We looked for the strain along [001] under uniaxial stress at which Ga3InSbAs3 (Cm) has a volume per atom of 26.668 Å³, to within 0.006 Å³, using CHGNet 0.3.0 in the chgnet package. Runs were only possible at 0, +1.5, +3 and +4.5 %.

The first run, at 0 %, gave 26.604 Å³. Because stretching a crystal usually gives it more volume and the last result was too low, the next setting followed directly: +1.5 %. Its run gave 26.666 Å³. This was within the tolerance, so the search ended after two runs.